Target ionisation energy within films with (001) faces

Which of 12 films with (001) faces has an ionisation energy of 7.47 eV, within 0.10 eV? The ionisation energy is calculated with PBE in GPAW 26.7.0, one candidate at a time. The band gap of each candidate, known from earlier calculations:

```
candidate	crystal structure	film	band gap (eV)
CaWO4(001)	I4_1/a	5.8 Å	4.228
ZnP2O6(001)	C2/c	9.5 Å	2.444
PdTe2(001)	Pa-3	6.6 Å	0.176
SnSe2(001)	Fd-3m	5.5 Å	0.653
MgTiO3(001)	C2/m	5.9 Å	3.457
AlN(001)	rock salt	6.1 Å	3.138
TlI(001)	rock salt	3.6 Å	2.680
AlInO3(001)	C2/m	17.6 Å	0.984
Ag2CO3(001)	P2_1/m	5.0 Å	1.497
TaNO(001)	C2/m	12.9 Å	1.669
CsKH2(001)	–	11 Å, Cs at the surface	1.212
CdAs(001)	Pbca	12.2 Å	0.368
```

Guide for films with (001) faces, from earlier results: a larger band gap mostly comes with a higher ionisation energy. AlInO3(001) is run first and yields 6.30 eV. Too low, so next is TaNO(001), with its larger band gap (1.669 eV). It comes out at 6.03 eV. The rule of thumb fails for TaNO(001), whose result moved off target. Since band gap is not all that counts, more candidates follow. To bring the value up, AlN(001) follows, whose band gap of 3.138 eV is larger. Result: 4.89 eV. AlN(001) goes the wrong way despite its band gap. Other factors count too, and the search continues. To bring the value up, CaWO4(001) follows, whose band gap of 4.228 eV is larger. Result: 7.52 eV. This crystal is the one looked for, found after four runs.